The aim is to find which of 8 crystals of space group Imma has a band gap of 3.0 eV within 0.1 eV. Calculations with PW91 in SIESTA treat the candidates one after the other. The table below gives the formation energy of every candidate from earlier calculations.

| candidate | formation energy (eV/atom) |
|---|---|
| LaVN2F2 | -2.305 |
| CuAgHg | -0.028 |
| Li2ZrTi | 0.104 |
| Y2NbBiO7 | -2.859 |
| CdCuAg | 0.035 |
| Y2BiSbO7 | -2.375 |
| La2HfTiO7 | -3.525 |
| ZrTaC2 | -0.886 |

The choice of candidates follows a trend seen in earlier results for crystals of space group Imma. In these, a higher formation energy usually comes with a smaller band gap. Our first calculation, for CuAgHg, gives 0.0 eV. The result lies below the target, which points to La2HfTiO7 with its lower formation energy of -3.525 eV/atom. It yields 3.1 eV. The crystal thus meets the target of 3.0 eV, and no further candidate is needed.